**Screening of crystals that contain cadmium for a given band gap**

Calculations with AM05 in SIESTA 5.4.2 are used to find which of 12 crystals that contain cadmium has a band gap of 3.076 eV to within 0.060 eV, treating one candidate at a time. The geometries were not optimized with the present method. They had been relaxed with PBEsol in advance. For all candidates, the mean atomic mass is available beforehand, as listed below.

| candidate | structure | mean atomic mass (u) |
|---|---|---|
| ZnCdSi2O6 | R3 | 33.00 |
| ZnCdHgSe3 | Imm2 | 102.55 |
| RbKY2Cd2As4 | Cm | 82.69 |
| Mg3Zn2CdO6 | P3m1 | 34.34 |
| Zn2CdSeS2 | Imm2 | 64.38 |
| Cd5HgS6 | Cm | 79.58 |
| MgHf2CdFe4Re4 | P1 | 121.83 |
| Cd2SiSnO6 | R3 | 46.76 |
| CaCdSn | P-62m | 90.40 |
| ZnCdSi | Fmmm | 68.62 |
| CdHg2Te3 | Imm2 | 149.40 |
| CdSnO3 | R-3 | 55.82 |

Earlier results show a trend for crystals that contain cadmium: those with a higher mean atomic mass mostly have a smaller band gap. Candidates are chosen with this in mind.

For Cd5HgS6, the first candidate, the result is 0.965 eV.

Because the result lies below the target, the choice falls on a crystal with a lower mean atomic mass, namely ZnCdSi2O6 (33.00 u). The calculated value is 3.049 eV.

This lies within the tolerance, and the crystal is accordingly the one being looked for.